Target density for Sr2ZrHfO6 (P4/mmm): a search over pressure

The aim is to find the pressure at which Sr2ZrHfO6 (P4/mmm) has a density of 6.73 g/cm³, to within 0.01 g/cm³. I use PBEsol in VASP. I can run calculations only at the following settings: 0, 2, 4, 6 and 8 GPa.

The first run, at 2 GPa, gives 6.52 g/cm³. Result so far: too low. It is known that pressure raises the density, which points to 4 GPa. That run gives 6.59 g/cm³. The linear estimate from the last two runs is about 8.0 GPa. I run the closest setting, 8 GPa, and get 6.73 g/cm³. The value is close enough to 6.73 g/cm³, so I end the search after three runs.